This search covers 9 crystals of space group P6_3 that contain oxygen. The target is a minimum direct gap of 5.15 eV, with a tolerance of 0.10 eV, and I calculate the candidates singly with r2SCAN in VASP 6.6.1. All structures were relaxed beforehand with PBE, and I kept them fixed for the calculations reported here. The following table lists the known mean atomic mass for each candidate.

```
candidate  mean atomic mass (u)
RbLiSO4                   26.92
LiAgSO4                   30.12
GaI3O9                    45.72
AlI3O9                    42.44
NaLiSO4                   18.00
SiGeO4                    27.45
CsLiSO4                   33.70
RbInSiO4                  41.77
KLiSO4                    20.30
```

To choose the next candidate, I relied on earlier results for crystals of space group P6_3 that contain oxygen: in these, a higher mean atomic mass mostly comes with a smaller minimum direct gap.

1. I started with RbInSiO4. Its minimum direct gap comes out as 3.42 eV.
2. The value is too low. So the next pick is SiGeO4, whose mean atomic mass is lower, at 27.45 u. It gives 4.92 eV.
3. From a linear estimate over the last two runs, the mean atomic mass should be about 25.25 u. The closest remaining candidate is RbLiSO4 at 26.92 u, which gives 5.98 eV.

None of my three runs produced the crystal I was after. The results and the search rule place its mean atomic mass between 26.92 u and 27.45 u, and no untried candidate on my list has a value there. The closest was SiGeO4, with 4.92 eV.